We searched 15 crystals that contain oxygen for one with a minimum direct gap of 7.21 eV, within 0.20 eV, calculating the minimum direct gap of each candidate in turn with PBEsol+D3 in SIESTA 5.4.2.

The volume per atom of each candidate was already known from earlier calculations and is listed below.

```
candidate   structure  volume per atom (Å³)
Al2O3            C2/m                  9.35
RbO             P-62m                 20.11
Ge2CO6           C222                 13.02
SiO2         P6_3/mmc                 17.34
CO2            P6_222                  8.12
BeO          P4_2/mnm                  7.09
ZnO          P4_2/mnm                 12.13
AlAuO2       P6_3/mmc                 10.99
CsLiSO4          P6_3                 16.08
BPO4              I-4                  9.94
BaSrO4           Cmmm                 14.89
Al2O3             R-3                  8.93
Ca2ZnCl2O2     I4/mmm                 15.60
Mg3CdO4          Amm2                 13.58
Ba4As2O        I4/mmm                 31.69
```

Earlier results for crystals that contain oxygen showed that those with a larger volume per atom mostly had a smaller minimum direct gap, and this guided the choice of candidates. We started with Ba4As2O, which gave 0.74 eV. The value fell short of the target, so the search turned to a crystal with a smaller volume per atom, BaSrO4 at 14.89 Å³. The result was 2.43 eV. Because the last result was too low, CO2, with a smaller volume per atom of 8.12 Å³, was calculated next and gave 6.17 eV. That was too low, so a crystal with a smaller volume per atom came next: BeO, whose volume per atom was 7.09 Å³. It gave 7.11 eV. This was the crystal we had been looking for, and the search ended there.